We search 11 films with (110) faces for an electron affinity of 3.86 eV, allowing a tolerance of 0.10 eV. Each candidate is treated individually with VASP 6.6.1 at the HSE06+D3(BJ) level. The crystal structures entering these calculations had been optimized with PBE. The band gap of each candidate, known from earlier calculations, is listed below.

| candidate | crystal structure | film | band gap (eV) |
|---|---|---|---|
| CuCl(110) | zinc blende | 9.6 Å | 2.70 |
| Al5As3P2(110) | – | 10 Å, P at the surface | 1.46 |
| HgSe(110) | zinc blende | 6.6 Å | 1.39 |
| CsCl(110) | rock salt | 22.5 Å | 5.34 |
| Al5Sb2As3(110) | – | 10 Å, Sb at the surface | 0.89 |
| InAs(110) | zinc blende | 8.8 Å | 1.40 |
| AlAs(110) | – | 10 Å, As at the surface | 1.44 |
| InSb(110) | zinc blende | 9.3 Å | 1.29 |
| SrTe(110) | rock salt | 11.9 Å | 2.17 |
| LuN(110) | rock salt | 10.1 Å | 1.56 |
| KBH4(110) | F-43m | 4.7 Å | 6.59 |

As earlier results for films with (110) faces show, candidates whose band gap is larger usually have an electron affinity that is smaller. The search is steered by this trend.

We begin with HgSe(110), for which the electron affinity comes out as 4.48 eV. This result is too high, so a crystal with a larger band gap is chosen next: SrTe(110), with a band gap of 2.17 eV. It gives 2.38 eV. A linear estimate from the two most recent results suggests a band gap of approximately 1.62 eV. The nearest remaining candidate is LuN(110), with 1.56 eV, which yields 2.11 eV. Contrary to the rule of thumb, LuN(110) moved the result away from the target. Evidently the band gap does not account for everything, and the search goes on. With the result too low, InAs(110) is selected for its smaller band gap (1.40 eV). Its calculated value is 3.90 eV. This crystal is therefore the one sought, and the search ends after four runs.